# Finding the biaxial strain in the (0001) plane that gives NbN (NiAs type) the right Fermi velocity

At what biaxial strain in the (0001) plane does NbN (NiAs type) arrive at a Fermi velocity of 4.554 ×10⁵ m/s, give or take 0.010 ×10⁵ m/s? The search below answers this with PBEsol calculations in VASP 6.6.1. Because runs can only be performed at -2.4, -1.2, 0, +1.2 and +2.4 %, the question comes down to choosing among these settings.

To begin with, a run at 0 % gives 4.780 ×10⁵ m/s. Too high, then. With just one result there is no telling which way to turn, so the search tries -2.4 % next and obtains 4.556 ×10⁵ m/s. The result sits close enough to the target to count as a hit, and the search finishes after two runs.